Setting the maximum atomic spin moment of MnCoNi2 (Pmmm) through the choice of biaxial strain in the (010) plane

Which biaxial strain in the (010) plane gives MnCoNi2 (Pmmm) a maximum atomic spin moment of 2.846 μB, within 0.004 μB? Runs with PBEsol in VASP settle it. Calculations are limited to the settings 0, +0.5, +1 and +1.5 %.

We start at +0.5 % and obtain 2.872 μB. The value exceeds the target. To find the direction, a second run is made at 0 %. It gives 2.844 μB. The result is close enough to 2.846 μB, and the search ends here. Between the runs, interpolation gives about +0.036 % for a value of exactly 2.846 μB.